This entry seeks a crystal with an effective electron mass of 0.10 mₑ, within 0.02 mₑ, among 10 crystals that contain tin. Each candidate is calculated in turn with LDA, using FLEUR. The crystal structures had previously been relaxed with PBEsol. The band gap of each candidate is known from earlier calculations and is listed below.

| candidate | band gap (eV) |
|---|---|
| Cs2SnPbBr3Cl3 (Cmmm) | 0.7 |
| Zn3SnO4 (Cm) | 0.8 |
| ZnSnBi2O6 (R3) | 3.0 |
| Sn3N4 (I-43d) | 0.3 |
| CdSnO3 (R3c) | 0.7 |
| BaSnTe2 (R-3m) | 1.2 |
| SrCaSn2O6 (Fm-3m) | 1.5 |
| BaSrTiSnO6 (Pmmm) | 2.6 |
| PtSn3S8 (R-3m) | 0.8 |
| Cs2SnPbI6 (P4/mmm) | 0.6 |

For crystals that contain tin, earlier calculations indicate that the effective electron mass is mostly larger where the band gap is larger. The selection of candidates follows this trend. For Cs2SnPbBr3Cl3, the first candidate, the effective electron mass comes out at 0.14 mₑ. The result exceeds the target. The next candidate is therefore Cs2SnPbI6, whose band gap is smaller at 0.6 eV, and it yields 0.11 mₑ. That result is within the tolerance, and this crystal is therefore the one sought.